Calculations at the r2SCAN level in VASP 6.6.1 are used here to find at which pressure the density of TaNbN2 (P3m1) equals 9.96 g/cm³, within 0.04 g/cm³. For now, the runs are limited to the settings 0, 5, 10 and 20 GPa.

A first run at 0 GPa comes out at 9.60 g/cm³.
At present the value is too low. Physics tells us that pressure raises the density, so 10 GPa comes next. Its result is 9.97 g/cm³.
This lies within the tolerance, so the search ends here.